### Finding the biaxial strain in the (001) plane at which Li3Mg3Ag2 (Amm2) reaches a target volume per atom

To find the biaxial strain in the (001) plane that brings the volume per atom of Li3Mg3Ag2 (Amm2) to 18.24 Å³ (tolerance 0.03 Å³), we ran a series of PBEsol calculations in VASP. Within this study, runs can be made at -1, 0, +1 and +2 % and at no other setting.

Our initial setting of 0 % gives 18.02 Å³.

At this stage the result was too low. It is known that stretching a crystal usually gives it more volume, so +1 % was chosen next, giving 18.24 Å³.

Since this result is within the tolerance, no further runs were needed. In total, the search took two runs.